The aim is to find the biaxial strain in the (010) plane at which the minimum direct gap of Mg2SiGeN4 (Pc) reaches 4.97 eV, within 0.01 eV. Calculations with HSE06@PBE in GPAW answer this. Before these calculations, all structures were relaxed with PBEsol. Each calculation must use one of the settings -0.75, 0, +0.75 and +1.5 %. Settings outside this list are not available.

The initial setting is +1.5 %. It gives 4.86 eV. The first run was made at an extreme setting. Its result was too low. This left only the settings on one side as candidates. The next choice was +0.75 %, which gave 4.97 eV. The result meets the target of 4.97 eV within the tolerance. No further run is needed, and the search ends after two runs.